Finding the strain along [100] under uniaxial stress that gives WMo3S8 (Imm2) the wanted transverse strain

We want to find the strain along [100] under uniaxial stress that brings the transverse strain of WMo3S8 (Imm2) to 0.114 %, within 0.030 %. The transverse strain is calculated with PBE+D3(BJ), using VASP 6.6.1. Only the settings -1.5, -0.75, +0.75 and +1.5 % can be used for the calculations.

Starting at +1.5 %, the calculation gives -0.271 %. So far the result is too low. It is known that a crystal that is stretched in one direction usually shrinks across it, and this points to -0.75 % as the next setting. That run gives 0.133 %. The value falls within the tolerance of the target, which completes the search in two runs. If one interpolates between the runs, the 0.114 % mark would be hit at roughly -0.644 %.